Target: an ionisation energy of 4.91 eV, within 0.05 eV, from a pool of 8 films that contain sulfur. Each run covers one candidate, using PBEsol+D3(BJ) in VASP. Before these calculations, the crystal structures were relaxed with PBE. For each candidate, the band gap from earlier calculations is as follows.

| candidate | crystal structure | film | band gap (eV) |
|---|---|---|---|
| Zn2SeS(10-10) | P6_3mc | 10.3 Å | 1.5 |
| K2Ge2CS(11-20) | P3m1 | 7.0 Å | 0.3 |
| Al2CS(11-20) | R3m | 6.9 Å | 1.1 |
| Mg6Te2SeS3(10-10) | P31m | 12.8 Å | 2.5 |
| CdZnS2(11-20) | R3m | 8.0 Å | 1.9 |
| Cd2SeS(11-20) | P3m1 | 6.4 Å | 1.8 |
| ZnS(10-10) | wurtzite | 13.3 Å | 2.1 |
| Ga2SeS2(100) | Imm2 | 5.6 Å | 1.7 |

Guiding the search is a trend seen earlier in films that contain sulfur, whose members with a larger band gap mostly show a higher ionisation energy.

The first candidate is ZnS(10-10), with an ionisation energy of 6.02 eV.

Above target, so we choose a smaller band gap. Ga2SeS2(100) (1.7 eV) gives 5.94 eV.

Too high. Moving to a smaller band gap, we try Zn2SeS(10-10) (1.5 eV) and get 5.61 eV.

The linear estimate from the last two results is a band gap of about 1.1 eV. Al2CS(11-20), with 1.1 eV, is nearest among those left and gives 4.88 eV.

That matches the target of 4.91 eV, and the search among crystals stops here.